The biaxial strain in the (001) plane at which the mean nearest-neighbour distance of Si3GeC2 (I-4m2) reaches 1.951 Å, within 0.002 Å, is sought by calculations with PBEsol in Quantum ESPRESSO. Calculations are available for -4.5, -3, -1.5 and 0 % only.

The search is started at 0 %, which gives 1.986 Å.

The result is too high, and stretching a crystal usually moves its atoms apart. The next setting is therefore -3 %, for which 1.960 Å is obtained.

The target is estimated at about -4.0 % by a straight line through the last two points. A run at -4.5 %, the nearest available setting, gives 1.952 Å.

The target is thus met within the tolerance after three runs.